Target maximum zone-centre phonon frequency without LO shift for AlN (wurtzite): search over biaxial strain in the (11-20) plane

For AlN (wurtzite), we look for the biaxial strain in the (11-20) plane at which the maximum zone-centre phonon frequency without LO shift equals 704.3 cm⁻¹ to within 2.0 cm⁻¹. Each run uses PBEsol in Quantum ESPRESSO 7.5. Only the settings 0, +0.8, +1.6 and +2.4 % can be computed, and the search is restricted to them.

At +2.4 %, the first result is 685.3 cm⁻¹. Run one was made at the edge of the available settings. Its value was too low, which leaves settings on one side only. Setting +1.6 % comes next and gives 695.5 cm⁻¹. A linear estimate from the last two runs puts the target near +0.91 %. We run at +0.8 %, the closest available setting, and obtain 705.5 cm⁻¹. The result is close enough to 704.3 cm⁻¹, and no further runs are needed.

Every run described above appears in the following table, in order of execution.

\begin{tabular}{lr}
\hline
strain (\%) & max. phonon at Γ, no LO shift (cm⁻¹) \\
\hline
2.4 & 685.3 \\
1.6 & 695.5 \\
0.8 & 705.5 \\
\hline
\end{tabular}